The question here is which of 9 crystals that contain scandium has an effective hole mass of 0.34 mₑ, within 0.07 mₑ. We calculate the effective hole mass for one candidate at a time, using PBE in VASP. The candidates and their minimum direct gap, as known from earlier calculations, are these:

```
candidate,minimum direct gap (eV)
Sc2ZnSe4 (I-42m),2.11
La2ScAlO6 (P-6m2),3.32
ScTaSn2O6 (Amm2),2.56
ScAlGaN3 (I4mm),0.85
YScO3 (P3m1),3.91
LaYSc2O6 (P4/mmm),2.56
ScCuS2 (I-42d),1.37
YSc3Ga2N6 (Pmm2),0.88
YSc2GaN4 (P4/mmm),0.30
```

Among crystals that contain scandium, a larger minimum direct gap mostly goes with a larger effective hole mass, according to earlier results. This guided which candidate to try next.

First we calculate Sc2ZnSe4 and obtain 2.07 mₑ.

To bring the value down, we take YSc2GaN4, which has a smaller minimum direct gap (0.30 eV). This gives 0.34 mₑ.

This crystal therefore meets the requirement, which completes the search after two runs.